Matching a required maximum zone-centre phonon frequency without LO shift within crystals that contain lithium

The task in this entry is to find, among 13 crystals that contain lithium, one whose maximum zone-centre phonon frequency without LO shift is 269 cm⁻¹ within 20 cm⁻¹. Each candidate is calculated separately with SevenNet-0 in SevenNet.

The following table collects the bulk moduli of the candidates, taken from earlier calculations.

| candidate | structure | bulk modulus (GPa) |
|---|---|---|
| Li2Pt4BiAsO8 | P4mm | 73.97 |
| LiYbRhSb | F-43m | 86.36 |
| LiCuAgSe2 | C2/m | 44.91 |
| Li16Sb2N8O | R-3 | 73.29 |
| Li2HgSiTe4 | I-42m | 24.53 |
| LiSbSe2 | R-3m | 37.94 |
| Li3Y | Fm-3m | 22.96 |
| LiMn2InO4 | Pmm2 | 119.11 |
| Li2TaBiO6 | R3 | 90.40 |
| Li6Ga5Cd | P3m1 | 34.54 |
| LiCuPd | Imma | 100.87 |
| NaLiTa2O6 | Pmm2 | 153.67 |
| Ba2LiGaO4 | P4/mmm | 74.85 |

The choice is guided by a trend seen earlier for crystals that contain lithium. Where the bulk modulus is higher, the maximum zone-centre phonon frequency without LO shift is mostly higher as well.

1. For LiCuAgSe2, the first candidate, the result is 422 cm⁻¹.
2. The value exceeds the target. Next comes Li3Y, with a lower bulk modulus of 22.96 GPa, and it gives 256 cm⁻¹.

With this result the crystal matches the target, and I stop.